Here is a search problem. For CdTe (zinc blende), at which pressure does the minimum direct gap come to 1.58 eV within 0.02 eV? The runs use GLLB-SC in GPAW. All crystal structures were first relaxed with PBEsol, and the calculations were then done on those structures. The available settings are limited to 0, 1.5, 3 and 6 GPa.

Run one is at 3 GPa and yields 1.70 eV. Too high so far. To see which way the value moves, we make a second run at 6 GPa, which gives 1.89 eV. From the last two results, a straight line suggests about 1.1 GPa. So we try 1.5 GPa, the nearest available setting. The result is 1.58 eV. This is within the tolerance, so the search ends here.